Our goal is a crystal with a bulk modulus of 82.82 GPa, allowing 5.00 GPa either way. There are 12 crystals that contain scandium to choose from, and each calculation, done with PET-OMAD-S in UPET, covers one of them. We start from the volume per atom of the candidates, which earlier calculations provide:

```
candidate,structure,volume per atom (Å³)
Sc3GaSi,Pm-3m,23.70
Sc2CdSe4,I-4,28.79
ScAl2In,P4/mmm,18.53
La2ScGa9,P-3m1,19.75
Sc4Al2InN7,Cm,10.56
Sc2AlNi3,P-3m1,14.03
Y2ScInN4,Cm,13.10
ScGa2In3N6,P3m1,13.91
MgSc2S4,spinel,21.15
ScAl,CsCl type,18.70
Y3Sc4N7,C2/m,12.49
Sc2AlN3,Cmc2_1,12.08
```

Earlier results for crystals that contain scandium show that those with a larger volume per atom mostly have a lower bulk modulus. We use this to guide the choice.

Starting with Sc3GaSi, we get 59.99 GPa.

Since the result is too low, MgSc2S4 comes next. Its volume per atom of 21.15 Å³ is smaller. The calculation gives 71.04 GPa.

A linear estimate from the last two results suggests a volume per atom of roughly 18.43 Å³. We take ScAl2In, whose volume per atom of 18.53 Å³ is nearest, and get 77.00 GPa.

A straight line through the last two results puts the target at a volume per atom of about 15.97 Å³. Of the remaining candidates, Sc2AlNi3 comes nearest (14.03 Å³), and it gives 124.40 GPa.

The search ends without finding a suitable crystal. By our rule and the values computed so far, the volume per atom should lie between 14.03 Å³ and 18.53 Å³, yet none of the remaining candidates falls there. The closest result was for ScAl2In, which gave 77.00 GPa.